Which of 12 films with (010) faces has an ionisation energy of 6.497 eV, within 0.100 eV? To answer this, I calculated the ionisation energy of one candidate after another with PBEsol in CP2K 2026.2. Before these calculations, I relaxed all structures with PBE.

The table below gives the band gap of every candidate, taken from earlier calculations.

```
candidate        crystal structure    film  band gap (eV)
TaTlS3(010)                   Pnma   7.1 Å          2.022
HfSnO4(010)                   Cmmm   6.9 Å          2.366
ZrTiN2O(010)                    Cc  10.8 Å          1.514
AlInO3(010)                     Cc  12.3 Å          1.983
Si2GeN4(010)                P2_1/m   6.0 Å          1.515
HfPbS3(010)                   Pnma   3.8 Å          2.218
HfTiO4(010)                     Pc   5.0 Å          3.305
MgWO4(010)                    P2/c  11.5 Å          3.499
Sc4AlInN6(010)                Cmmm   6.7 Å          0.910
SnSiO4(010)                   Cmmm  13.0 Å          1.388
HfTi2Si3C6(010)                 Cm   9.7 Å          0.638
Cd5Te4Se(010)                  R3m   4.6 Å          1.977
```

Earlier results for films with (010) faces show that those with a larger band gap mostly have a higher ionisation energy. I used this to guide the choice of the next candidate.

The first candidate is Sc4AlInN6(010), whose ionisation energy comes out as 3.772 eV. Since the result falls short of the target, the next candidate has a larger band gap. I took HfSnO4(010) (2.366 eV) and obtained 7.679 eV. Linearly, the last two results suggest a band gap of roughly 1.926 eV. The nearest remaining candidate, Cd5Te4Se(010) (1.977 eV), gives 5.519 eV. Drawing a straight line through the two most recent results gives a band gap of roughly 2.153 eV. I therefore calculated HfPbS3(010) (2.218 eV), the nearest candidate left, and obtained 6.559 eV. This crystal is therefore the one I was looking for.